Target for this search: a band gap of 3.246 eV, within 0.100 eV, among 10 crystals of space group I4mm. Candidates are calculated in turn with PBEsol in ABINIT.

Earlier calculations already provide formation energy for all candidates, summarised in this table.

| candidate | formation energy (eV/atom) |
|---|---|
| ZrHfTiN3 | -1.927 |
| TaNbO5 | -2.665 |
| ZrTiVN3 | -1.631 |
| Ba4I2BrClF4 | -3.110 |
| YScGaN3 | -1.266 |
| BaZr2PbO6 | -2.944 |
| YScInN3 | -1.227 |
| HfTa2Nb2N5 | -1.337 |
| LuYMgO4 | -3.121 |
| TiCu2AgMo | 0.151 |

Guiding the choice is a rule from earlier results for crystals of space group I4mm: as formation energy rises, band gap mostly falls.

The search begins with TiCu2AgMo, which gives 0.000 eV. Since the result is too low, ZrHfTiN3 is chosen next for its lower formation energy of -1.927 eV/atom, and it gives 0.000 eV. The value lies below the target. A candidate with a lower formation energy is needed. LuYMgO4, at -3.121 eV/atom, gives 3.196 eV. This crystal is the one that was looked for, and the search ends here.